# Selecting from crystals of space group P3m1 by effective hole mass

The question is which of 16 crystals of space group P3m1 has an effective hole mass of 0.56 mₑ, within 0.04 mₑ. The effective hole mass is calculated for one candidate at a time with PBEsol in GPAW. All calculations start from structures previously relaxed with r2SCAN.

For each candidate, the band gap is already known from earlier calculations:

```
candidate    band gap (eV)
Zn2TeSe               0.44
Cd2PbSe3              0.82
B3SbAsP               0.49
Zn2BeS3               2.67
MgCd3Te2Se2           0.43
Al3SbAsP              0.50
BaTiS3                0.64
Zn3BeS4               2.48
BePb2SeS2             0.55
ZnCd2HgS4             0.58
Si2GePbO8             1.38
GaInN2                0.31
Zn2BeSeS2             1.87
ZnBeTe2               1.88
YAlO3                 2.66
BeCd2Se3              0.79
```

Earlier results for crystals of space group P3m1 show that those with a larger band gap mostly have a larger effective hole mass, and this guides the choice. First in line is BaTiS3, whose effective hole mass is 0.88 mₑ. Since the result is above the target, the next candidate has a smaller band gap. The choice is MgCd3Te2Se2 (0.43 eV), which gives 0.23 mₑ. From a linear estimate through the last two results, the target lies near a band gap of 0.54 eV. The closest remaining candidate is BePb2SeS2, at 0.55 eV, which gives 0.58 mₑ. Thus the crystal being looked for is found after three runs.